## Identifying a crystal with a specified transverse speed of sound among crystals of space group P3m1

The transverse speed of sound of 12 crystals of space group P3m1 is calculated one candidate after another with MACE-MPA-0 in MACE, until one is within 0.09 km/s of 2.51 km/s. Values of the mean nearest-neighbour distance from earlier calculations are available for the candidates and are summarised below.

| candidate | mean nearest-neighbour distance (Å) |
|---|---|
| Co5Pt3SiGe3 | 2.4178 |
| Ga3AsP2 | 2.3975 |
| AlGaBi2 | 2.7728 |
| VW2Mo3C6 | 2.1675 |
| TaCr4CN4 | 2.0496 |
| CoNiPtSi6 | 2.3329 |
| Co5CuAg6 | 2.6309 |
| TiNb2SiC4 | 2.0032 |
| Mg3Zn2CdSe6 | 2.5551 |
| ZnHgSe2 | 2.5498 |
| NbVN | 2.0619 |
| Ta4GeSnC4 | 2.1379 |

For crystals of space group P3m1, earlier results indicate that the transverse speed of sound is mostly lower when the mean nearest-neighbour distance is larger. This rule guided the next choice. For the first candidate, Mg3Zn2CdSe6, the result is 2.11 km/s. Since the value is too low, the next candidate should have a smaller mean nearest-neighbour distance. Co5Pt3SiGe3 (2.4178 Å) is chosen and gives 1.65 km/s. The result for Co5Pt3SiGe3 moved away from the target, against the rule of thumb. The mean nearest-neighbour distance therefore does not determine the result alone. Since the value is too low, the next candidate should have a smaller mean nearest-neighbour distance. VW2Mo3C6 (2.1675 Å) is chosen and gives 4.20 km/s. From the last two results, a linear estimate gives roughly 2.3334 Å for the mean nearest-neighbour distance. The candidate left that comes nearest is CoNiPtSi6 (2.3329 Å). It gives 2.49 km/s. This is the crystal being searched for, and the search ends after four runs.